The question addressed here is what pressure gives YTaO4 (P-4m2) a band gap of 3.683 eV, allowing a deviation of 0.002 eV. It is answered by calculations with G0W0@PBE in VASP 6.6.1. The geometries were taken from an earlier relaxation performed with PBE. Runs can be carried out at 0, 4, 8, 12 and 16 GPa and at no other settings.

The value obtained at 8 GPa, the starting point, is 3.662 eV. A second run at 16 GPa is needed to find the direction, since the value so far is too low. It returns 3.593 eV. A straight line through the last two runs reaches the target at about 5.6 GPa. The nearest available setting, 4 GPa, gives 3.682 eV. This agrees with the target of 3.683 eV within the tolerance, and the search ends after three runs.